Search over pressure for a chosen lattice parameter a of ZnSnO2 (P4mm)

Target: a lattice parameter a of 3.875 Å for ZnSnO2 (P4mm), within 0.004 Å. Calculations with rev-vdW-DF2 in VASP search over pressure. Runs can be made at 0, 2, 4 and 6 GPa and at no other settings.

The first run, at 6 GPa, gives 3.835 Å.
Because pressure usually shortens the lattice parameters, a value that is too low points to 2 GPa. That setting gives 3.863 Å.
A straight line through the last two runs reaches the target at about 0.3 GPa. The nearest available setting, 0 GPa, gives 3.882 Å.
No available setting hits 3.875 Å. The results for the neighbours 0 GPa and 2 GPa bracket it without either falling within tolerance. The best is 0 GPa at 3.882 Å. Linear interpolation estimates about 0.7 GPa.